For 16 crystals that contain rubidium, the aim is to find one with a volume per atom of 24.9 Å³ (tolerance 0.7 Å³). The volume per atom was obtained one candidate at a time, using PBEsol in Quantum ESPRESSO 7.5.

The following table lists the mean atomic mass of the candidates, which is known beforehand.

```
candidate	structure	mean atomic mass (u)
RbVF3	cubic perovskite	38.7
RbLiSe	P4/nmm	57.1
RbFeF3	cubic perovskite	39.7
RbAgS	P4/nmm	75.1
CsRbB2C14	Imm2	22.7
RbScSe2	R-3m	72.1
Rb2InAgBr6	Fm-3m	87.3
RbO2	I4/mmm	39.2
RbPbI2Br	Pmmm	125.3
Rb3Ca2Cl7	I4/mmm	48.7
RbLiTa2O6	P4/mmm	55.0
RbAgCl2	P4/mmm	66.1
RbAgBr2	P4/mmm	88.3
Rb2PtBr6	Fm-3m	93.9
Rb3BrO	Pm-3m	70.5
CsRbZrF6	P3m1	47.1
```

Previous results on crystals that contain rubidium were used as a guide. For these, a higher mean atomic mass has mostly been accompanied by a larger volume per atom.

A first calculation for RbLiTa2O6 yields 12.6 Å³.

This is too low, so a crystal with a higher mean atomic mass is taken next: Rb2PtBr6, with a mean atomic mass of 93.9 u. It gives 30.9 Å³.

A straight line through the last two results puts the target at a mean atomic mass of about 81.1 u. Of the remaining candidates, RbAgS comes nearest (75.1 u), and it gives 24.5 Å³.

The target is met by RbAgS, which gives 24.5 Å³. In total, three runs were needed.